This report covers a search among 14 crystals of space group Pmm2 for an electron mean free path at 300 K of 9 nm within 1 nm. Each candidate is calculated separately with PBEsol in the unnamed plane-wave code. The Drude plasma energy of each candidate is known from earlier calculations and is listed below.

<table>
<tr><th>candidate</th><th>Drude plasma energy (eV)</th></tr>
<tr><td>NbMoN2</td><td>4.990</td></tr>
<tr><td>AgIrWMo</td><td>4.751</td></tr>
<tr><td>VWSiC</td><td>3.472</td></tr>
<tr><td>TaWC2</td><td>5.095</td></tr>
<tr><td>HfNbN2</td><td>4.129</td></tr>
<tr><td>Al2CuAg</td><td>6.109</td></tr>
<tr><td>Cu3Au</td><td>7.699</td></tr>
<tr><td>CuAu3</td><td>8.171</td></tr>
<tr><td>PtIrW2</td><td>5.408</td></tr>
<tr><td>AgPtMo2</td><td>4.460</td></tr>
<tr><td>TaMoN2</td><td>4.799</td></tr>
<tr><td>VWC2</td><td>4.982</td></tr>
<tr><td>PtRhMo2</td><td>5.904</td></tr>
<tr><td>AgPtW2</td><td>4.496</td></tr>
</table>

For crystals of space group Pmm2, earlier results link a higher Drude plasma energy to a mostly longer electron mean free path at 300 K. The next candidate is chosen on that basis.

1. Run 1: CuAu3, 22 nm.
2. This is too high, so a crystal with a lower Drude plasma energy is next: Al2CuAg, with 6.109 eV. It gives 17 nm.
3. Above target. The next candidate, AgIrWMo, has a lower Drude plasma energy of 4.751 eV and returns 4 nm.
4. Linear estimate from the last two points: Drude plasma energy about 5.273 eV. The closest remaining candidate is PtIrW2, at 5.408 eV, which yields 9 nm.

The value agrees with 9 nm within tolerance, which identifies this crystal as the one being searched for.